Which of 13 crystals that contain gallium has a Young's modulus of 197 GPa, within 5 GPa? The Young's modulus is calculated for one candidate at a time with MACE-MPA-0 in MACE. The formation energy of every candidate is known from earlier calculations and listed below.

| candidate | structure | formation energy (eV/atom) |
|---|---|---|
| Al5GaP3N3 | Cm | −0.705 |
| Ga2SiO5 | Pnma | −2.347 |
| ScGa3O6 | P-3m1 | −2.375 |
| Lu4AlGa3O12 | R3 | −2.968 |
| NbGaO4 | Cmmm | −2.385 |
| Al2Ga2PN3 | P3m1 | −0.746 |
| ScTaGa2 | Pmmm | −0.351 |
| AlGa3InAs4N | Cm | −0.280 |
| AlGaIn3As3N2 | Cm | −0.208 |
| Sc6Ga2O | Fm-3m | −0.998 |
| ZnGa2In2CdO8 | Pm | −1.727 |
| YGaH2O4 | Pm | −2.181 |
| GaAu2BiO4 | P-3m1 | −0.935 |

The choice follows a trend from earlier results for crystals that contain gallium: where the formation energy is higher, the Young's modulus is mostly lower. Sc6Ga2O is calculated first and gives 118 GPa. Since the value falls short of the target, we pick NbGaO4, with a lower formation energy of −2.385 eV/atom. Its result is 211 GPa. The last two results, joined by a straight line, point to a formation energy of roughly −2.176 eV/atom. Among those left, YGaH2O4 is closest at −2.181 eV/atom, and its result is 131 GPa. A straight line through the two latest results reaches the target at a formation energy near −2.349 eV/atom. Ga2SiO5 has the closest formation energy of the remaining crystals, −2.347 eV/atom, and yields 156 GPa. A linear estimate from the last two results places the target near a formation energy of −2.619 eV/atom. The closest candidate left is ScGa3O6, at −2.375 eV/atom, which yields 198 GPa. This crystal is the one that was looked for, so the search ends after five runs.